### Reaching a target effective hole mass in SnSiO4 (Cmmm) by varying the biaxial strain in the (001) plane

At which biaxial strain in the (001) plane does the effective hole mass of SnSiO4 (Cmmm) come to 1.332 mₑ, within 0.004 mₑ? This is determined here by calculations with PBEsol+D3(BJ), carried out in GPAW 26.7.0. Before these calculations, all structures were relaxed with PBEsol. Only the settings -2, -1, 0, +1 and +2 % were available for the runs.

The first run, at +2 %, gives 1.395 mₑ. The opening run sat at one end of the available settings, and the value it produced was too high. The remaining candidates all lie on one side, so 0 % comes next. Its result is 1.348 mₑ.

A straight line through the last two runs reaches the target at about −0.7 %. The nearest available setting is −1 %, which gives 1.329 mₑ. This meets the target of 1.332 mₑ within the tolerance, so the search stops after three runs.

All runs are collected in the following table in the order in which they were carried out.

```
strain (%)  hole mass (mₑ)
2                    1.395
0                    1.348
−1                   1.329
```